## Finding the biaxial strain in the (110) plane at which NaSbO2 (P4mm) reaches a given minimum direct gap

The task is to determine at which biaxial strain in the (110) plane the minimum direct gap of NaSbO2 (P4mm) comes to 1.349 eV within 0.004 eV. Each run is an MS2 calculation in GPAW. Before these calculations, the structures were relaxed with PBEsol, a different method. In this exercise the calculations can be carried out only at the settings -2, -1, 0, +1 and +2 %, so the answer must be chosen from among these values.

A first calculation at 0 % yields 1.330 eV.

Because the value is too low and one point fixes no direction, we take a second point at +2 %, where we find 1.370 eV.

A linear estimate from the last two points puts the target at roughly +0.9 %, so the next run is at +1 %, the nearest setting we can use. It yields 1.349 eV.

Since this is close enough to the target of 1.349 eV, no further runs are needed.